What we want is the biaxial strain in the (10-10) plane at which CdS (wurtzite) has a maximum zone-centre phonon frequency without LO shift of 378.70 cm⁻¹, give or take 0.70 cm⁻¹. To find it, we run Stillinger-Weber calculations in LAMMPS. Our options for the calculation are -1, 0, +1 and +2 %. Any answer has to be one of these.

At -1 %, the first calculation comes out at 388.41 cm⁻¹.

Look at where we started: an end of the range, and the value was already too high. Only one direction is left, so we go to +1 %, which gives 378.91 cm⁻¹. Close enough to 378.70 cm⁻¹, and the search ends after two runs.